### Finding the pressure that gives ZrTi2VSi4 (Pmm2) a chosen density

The goal here is to find the pressure at which ZrTi2VSi4 (Pmm2) has a density of 4.84 g/cm³, within 0.03 g/cm³. We answer this with PBE, using the unnamed code. You may choose only among 0, 4, 8 and 16 GPa, since no other settings can be run.

A first calculation at 0 GPa yields 4.69 g/cm³.

At this point the value is too low. It is known that pressure raises the density, so the search moves to 4 GPa. The result there is 4.84 g/cm³.

Since this is close enough to 4.84 g/cm³, the search is complete.